At which pressure does the density of CrReS6 (P4/m) reach 5.4 g/cm³, within 0.1 g/cm³? Calculations with PBEsol in the unnamed plane-wave code are used to answer this question. Calculations are available only at the following settings: 0, 5, 10 and 20 GPa.

The first run, at 0 GPa, gives 4.7 g/cm³. It is well established that pressure raises the density. As the current result was too low, the setting 10 GPa was the sensible next choice, and it returned 5.1 g/cm³. A linear estimate from the two most recent results points to roughly 17.5 GPa. The closest setting that can be used is 20 GPa, and it yields 5.4 g/cm³. This meets the target within the tolerance, and three runs were needed in all.